Using LDA in CP2K, the strain along [11-20] under uniaxial stress is varied until the volume per atom of BiSbTe3 (R3m) lies within 0.01 Å³ of 32.16 Å³. Runs are possible at -0.75, 0, +0.75 and +1.5 % only, so the answer has to be one of these settings.

The first run, at 0 %, gives 32.25 Å³.

With the value too high, the choice of the next setting follows from the fact that stretching a crystal usually gives it more volume. It is −0.75 %, with a result of 32.16 Å³.

With this value inside the tolerance, the search stops after two runs.